## Finding the biaxial strain in the (11-20) plane that gives MoN (NiAs type) a chosen mean nearest-neighbour distance

At what biaxial strain in the (11-20) plane does the mean nearest-neighbour distance of MoN (NiAs type) reach 2.1684 Å, to within 0.0010 Å? We answer this with calculations using PET-OMAD-S in UPET. Only the settings 0, +0.75, +1.5 and +2.25 % are open to calculation, and no values in between can be tried.

The search opens with a run at +2.25 %, which gives 2.1802 Å. So far the value is too high. Physics gives a clear hint here: stretching a crystal usually moves its atoms apart. Following that hint, we move to +0.75 % and obtain 2.1659 Å. With the target between the values at +0.75 % and +2.25 %, the next setting is +1.5 %. There we find 2.1729 Å. Between +0.75 % and +1.5 % the result passes 2.1684 Å, but there is no setting in between to try, and neither end lies close enough. We report +0.75 % as the closest, with 2.1659 Å. A linear estimate places the target near +1.02 %.